### A search among crystals that contain selenium for a prescribed band gap

From a pool of 9 crystals that contain selenium, one candidate at a time is calculated with GLLB-SC in GPAW, with the goal of finding a band gap of 1.36 eV to within 0.07 eV. The crystal structures had previously been relaxed with r2SCAN+D3(BJ). Known values of the mean atomic mass for all candidates are summarised as follows.

| candidate | mean atomic mass (u) |
|---|---|
| TiPt2Se4S2 (Cm) | 90.9 |
| Ga4TeSe3 (P2/m) | 80.4 |
| Sc4SbAs3Te4Se8 (R3m) | 83.4 |
| As4TeSeS4 (Imm2) | 63.4 |
| GeSeS (Pc) | 61.2 |
| Al2Ga2Se3S (P3m1) | 57.8 |
| W2SeS3 (Pmm2) | 90.5 |
| WMoSe2S2 (P-6m2) | 83.6 |
| GeSnSe3S (P3m1) | 76.7 |

In the case of crystals that contain selenium, earlier work shows that a higher mean atomic mass is largely associated with a smaller band gap, and the search is steered accordingly. The search starts with As4TeSeS4, yielding 2.54 eV. With the value too high, a higher mean atomic mass is sought, and Ga4TeSe3 (80.4 u) is selected. It returns 1.37 eV. This crystal therefore meets the criterion of 1.36 eV, and the search concludes after two runs.